Finding the share of Mg replaced by Cu at which MgO (rock salt) has a desired density of states near the Fermi level

To establish the share of Mg replaced by Cu at which the density of states near the Fermi level of MgO (rock salt) equaled 0.341 states/eV per atom to within 0.030 states/eV per atom, a series of r2SCAN calculations was run in GPAW. Only the settings 25, 50, 75 and 100 % were available for the calculations.

We started at 75 % and obtained 0.531 states/eV per atom.

The result exceeded the target. Since one run could not indicate the direction, a further run followed at 25 %, which gave 0.168 states/eV per atom.

A linear estimate from the last two runs placed the target near 49 %. The run at 50 %, the closest available setting, yielded 0.345 states/eV per atom.

This value fell within the tolerance, so the search was concluded after three runs.